For WC (WC type), we search for the biaxial strain in the (10-10) plane that brings the minimum optical phonon frequency to 530.5 cm⁻¹, accepting any result within 3.0 cm⁻¹. All runs use PBEsol in GPAW 26.7.0. Runs are available at 0, +0.75, +1.5 and +2.25 % and at no other settings.

We begin at 0 % and obtain 595.0 cm⁻¹. With the first run at a limit of the range and its value too high, the remaining choices all lie on one side. The run at +0.75 % yields 575.1 cm⁻¹. Fitting a straight line through the last two runs, we expect the target near +2.43 %. The closest setting available is +2.25 %, and there the result is 531.5 cm⁻¹. This is within the tolerance, so the search is complete.

For reference, the runs are listed below in the order in which they were made.

```
strain (%)  min. optical phonon at Γ (cm⁻¹)
0                                     595.0
0.75                                  575.1
2.25                                  531.5
```